This workflow searches for the pressure that brings the density of Ba2FePbO6 (Fm-3m) to 7.706 g/cm³ (tolerance 0.030 g/cm³). Each run is a TM calculation in VASP. The permitted settings are fixed at 0, 3, 6, 9 and 12 GPa, and no other values can be requested.

We start at 0 GPa, which gives 7.534 g/cm³. Because pressure raises the density and the current value is too low, the workflow selects 3 GPa as the next setting. It returns 7.696 g/cm³. This meets the target of 7.706 g/cm³ within the tolerance, which concludes the search.